### Finding the pressure at which Li (bcc) reaches the wanted mean nearest-neighbour distance

My goal was a mean nearest-neighbour distance of 2.9442 Å for Li (bcc), within 0.0060 Å, by adjusting the pressure. I did the calculations in ABINIT at the PBEsol level. Any run I do has to be at one of 0, 0.5, 1 and 2 GPa, as no other settings are possible.

My first run, at 0 GPa, gave 2.9742 Å. The value so far was too high. Since pressure usually brings the atoms closer together, I knew which side to go to, and the next run at 0.5 GPa gave 2.9402 Å. Close enough to the target, so I stopped here. Interpolating between the runs, exactly 2.9442 Å would be reached at about 0.441 GPa.